## Which of the crystals with the zinc-blende structure has the required elastic constant C12

Our task is to find, among 8 crystals with the zinc-blende structure, a crystal whose elastic constant C12 equals 46 GPa within 3 GPa. Calculations with PBE+D3(BJ) in VASP 6.6.1 are carried out for one candidate at a time. The table below lists the formation energy of the candidates, as obtained in earlier calculations.

```
candidate  formation energy (eV/atom)
ZnTe                          -0.3806
ZnS                           -0.8666
GaN                           -0.5622
ZnSe                          -0.6554
CdTe                          -0.3489
CdS                           -0.6728
ZnO                           -1.4411
GaAs                          -0.3088
```

Among crystals with the zinc-blende structure, a higher formation energy has mostly gone together with a lower elastic constant C12 in earlier results. We use this tendency to choose among the candidates. Starting with ZnO, we obtain 124 GPa. The value lies above the target, which points to a crystal with a higher formation energy. For CdS, with -0.6728 eV/atom, the result is 54 GPa. Joining the last two results by a straight line, we expect the target at a formation energy of roughly -0.5850 eV/atom. Among the candidates left, GaN (-0.5622 eV/atom) is nearest, and its result is 138 GPa. The rule of thumb fails for GaN, whose result lies further from the target. Other factors besides the formation energy must play a part. We continue the search. As the result is too high, we proceed to GaAs, whose formation energy of -0.3088 eV/atom is higher. The calculation gives 48 GPa. The value is within the tolerance of the target, and this crystal is the one sought.